**Which of the crystals that contain copper has the wanted density**

The target was a density of 6.703 g/cm³, within 0.300 g/cm³, and the candidates were 11 crystals that contain copper. I calculated them one at a time with MACE-MPA-0 in MACE 0.3.16. The table below gives the known mean atomic mass of each candidate.

\begin{tabular}{lrr}
\hline
candidate & structure & mean atomic mass (u) \\
\hline
Cu2HgSnS4 & I-42m & 71.8 \\
Ti2Al6Co2NiCu & Pmm2 & 41.5 \\
Ti3CuAgP6TeO24 & R3 & 28.1 \\
NiCuAgSn & Pmn2\_1 & 87.2 \\
Al2Co2CuIr & P-4m2 & 71.3 \\
InCu3 & Cu3Au type & 76.4 \\
GaInCu2Se4 & I-42m & 78.4 \\
Co4CuPdPt2 & P2/m & 99.5 \\
Ta2CuW & P4/mmm & 152.3 \\
Al2CuRh & P2/m & 55.1 \\
Al2Ni3Cu & P4/mmm & 48.9 \\
\hline
\end{tabular}

I relied on a trend seen in earlier results for crystals that contain copper: a higher mean atomic mass mostly came with a higher density. First I calculated InCu3. Its density was 8.799 g/cm³. The result was above the target, so the next candidate needed a lower mean atomic mass. I chose Al2CuRh (55.1 u), which gave 6.628 g/cm³. The result was within the tolerance, so the search among the crystals ended here after two runs.